Target: a longitudinal speed of sound of 6.81 km/s, within 0.10 km/s. Candidates: 9 crystals that contain aluminium. Each is calculated in turn with PET-OMAD-S, using UPET.

The volume per atom of each candidate is known from earlier calculations and listed below.

```
candidate,structure,volume per atom (Å³)
Al5Sb4As,R3m,27.837
Y2Sc2AlN5,R3m,11.800
AlGa3Sb4,P-4m2,28.669
Al2GaP3,I-4m2,20.347
Al2GaInSb2P2,Cm,25.470
AlGaIn2Sb2As2,Cm,28.437
Al3Sb2As,I-4m2,26.945
AlGa3Sb3P,Pm,26.352
ScAlIn2N4,Cmmm,11.240
```

For crystals that contain aluminium, a larger volume per atom has mostly gone with a lower longitudinal speed of sound in earlier results, and the choice follows this.

1. For Al2GaInSb2P2, the first candidate, the longitudinal speed of sound is 4.69 km/s.
2. Too low, so next a crystal with a smaller volume per atom: Al2GaP3, at 20.347 Å³. It gives 6.87 km/s.

That is the crystal we were looking for, found after two runs.